Target: lattice parameter a of 6.543 Å, tolerance 0.090 Å. Candidates: 12 crystals with the zinc-blende structure. Method: PET-OMAD-S. Program: UPET. Calculations are made one candidate at a time. Each candidate is listed with its mean atomic mass, which does not need to be calculated.

\begin{tabular}{lr}
\hline
candidate & mean atomic mass (u) \\
\hline
BSb & 66.28 \\
SiC & 20.05 \\
AsTe & 101.26 \\
AuBr & 138.44 \\
BeO & 12.51 \\
CdTe & 120.00 \\
InS & 73.44 \\
NbN & 53.46 \\
MoN & 54.98 \\
SnSe & 98.84 \\
CuO & 39.77 \\
SiGe & 50.36 \\
\hline
\end{tabular}

In earlier results for crystals with the zinc-blende structure, crystals with a higher mean atomic mass mostly also had a larger lattice parameter a, and this is used to direct the search.

For CuO, the first crystal calculated, the lattice parameter a comes out as 4.449 Å.

Below target. Selecting a higher mean atomic mass: CdTe, mean atomic mass 120.00 u, result 6.496 Å.

This crystal is the one sought, and the search ends.